For ScZrNi3Ru3 (P-4m2), the volume per atom should reach 14.128 Å³, within 0.006 Å³. The task is to find the strain along [110] under uniaxial stress at which this happens. Each run is a PET-OMat-S calculation in UPET 0.3.1. The calculations can only be done at -0.8, 0, +0.8 and +1.6 %.

I started at +1.6 %. This gives 14.240 Å³. So far the result is too high. Since stretching a crystal usually gives it more volume, the next setting should be 0 %. The run with 0 % gives 14.167 Å³. The last two runs define a straight line. This line reaches the target at roughly −0.85 %. The run at the nearest setting, −0.8 %, gives 14.128 Å³. The target of 14.128 Å³ is met within the tolerance. The search took three runs.